The transverse strain of YN (rock salt) as a function of strain along [110] under uniaxial stress

Using PET-OMat-S+D3(BJ) in UPET 0.3.1, we search for the strain along [110] under uniaxial stress that gives YN (rock salt) a transverse strain of 0.289 %, within a tolerance of 0.030 %. Keep in mind that the runs are limited to -1.6, -0.8, +0.8 and +1.6 %.

A first run at −0.8 % comes out at 0.148 %. We are too low at the moment. Recall that a crystal that is stretched in one direction usually shrinks across it. Following that, we try −1.6 % next, which gives 0.306 %. That is within the tolerance, so the search ends here after two runs. For exactly 0.289 %, interpolation between the runs gives about −1.514 %.